For SiO2 (P6_222), we look for the biaxial strain in the (0001) plane at which the density comes to 2.36 g/cm³, within 0.01 g/cm³. Each run is a calculation with MACE-MPA-0+D3(BJ) in MACE 0.3.16. Calculations are available only at the following settings: -3, -1.5, 0, +1.5 and +3 %.

The search begins at 0 %, where the result is 2.41 g/cm³. The value so far is too high. Since stretching a crystal usually lowers its density, the next setting should lie on the side this indicates, so we try +1.5 %. It gives 2.38 g/cm³.

If we draw a straight line through the last two results, it meets the target near +2.5 %. We run at +3 %, the closest setting available, and obtain 2.36 g/cm³. The result lies within the tolerance, so no further runs are needed.